At what biaxial strain in the (100) plane does the volume per atom of InAuO (Cmme) come to 20.163 Å³, within 0.020 Å³? Calculations with PET-MAD-S 1.6 in UPET answer this. The computed data cover only the settings -3, -2, -1 and 0 %.

The search starts at -2 %, with 19.910 Å³.

It is known that stretching a crystal usually gives it more volume. As the value obtained so far is too low, 0 % is chosen next and yields 20.159 Å³.

This is within the tolerance of the target, and the search ends.